The question is at which strain along [100] under uniaxial stress the density of Cs2Sn2Br3Cl3 (P-4m2) reaches 3.570 g/cm³, within 0.004 g/cm³. Calculations with PBE in GPAW answer it. Runs are available only at 0, +1.2, +2.4 and +3.6 %.

At +2.4 %, the first run gives 3.601 g/cm³.

The last result was too high. The next setting was chosen on the side indicated by a known effect. That effect is that stretching a crystal usually lowers its density. With +3.6 %, the value is 3.571 g/cm³.

This value lies close enough to the target of 3.570 g/cm³. The search is complete.